The goal was to identify which of 15 crystals of three elements has a longitudinal speed of sound of 5.76 km/s to within 0.20 km/s. For this purpose, the longitudinal speed of sound was calculated with rigid-ion Morse in LAMMPS, one candidate after another.

The known values of the mean atomic mass for the candidates are collected in the following table.

```
candidate          mean atomic mass (u)
Mg3ZnO4 (Pm-3m)                   25.29
Si3SnO8 (C2)                      27.58
Li2Sn2O5 (Ccc2)                   36.81
Mg2Ge3O8 (P6_3mc)                 30.35
SnSiO4 (Pnc2)                     35.13
Sc2ZrO5 (Cmc2_1)                  32.64
Ca3MgO4 (P4/mmm)                  26.07
Sc2Si2O7 (C2/m)                   23.46
MgTiO3 (C2/c)                     24.03
Sr2CaO3 (P-3m1)                   43.89
TiSiO4 (F-43m)                    23.32
LiAlO2 (P4_12_12)                 16.48
MgCo5O6 (Cm)                      34.58
Mg3CoO4 (Pm)                      24.48
ZnAl2O4 (spinel)                  26.19
```

Earlier results for crystals of three elements show that those with a higher mean atomic mass mostly have a lower longitudinal speed of sound, and this trend guided the choice among the candidates.

The search started with Ca3MgO4, whose longitudinal speed of sound comes out as 8.05 km/s. As the value lies above the target, the search continued with SnSiO4, which has a higher mean atomic mass of 35.13 u and gives 7.57 km/s. The value exceeds the target, and we therefore selected Sr2CaO3, whose mean atomic mass of 43.89 u is higher. Its calculation gives 5.74 km/s. This crystal is therefore the one sought, and the search ended after three runs.